**Tuning the maximum zone-centre phonon frequency without LO shift of CaH2O2 (single layer) by biaxial strain in its plane**

At which biaxial strain in its plane does CaH2O2 (single layer) have a maximum zone-centre phonon frequency without LO shift of 3805 cm⁻¹? Tolerance 2 cm⁻¹. Runs use PBE in GPAW. Settings are limited to -3, -1.5, 0, +1.5 and +3 %. Other values cannot be run.

At +3 % the value is 3779 cm⁻¹. The value from the first run was too low. That run was already at an end of the available settings. So the search moves to the one side left. Next is 0 %, with 3795 cm⁻¹. By a straight line through the last two points, the target lies at about -1.9 %. The run at -1.5 %, the closest setting available, gives 3804 cm⁻¹. This is within the tolerance of the target. The search ends.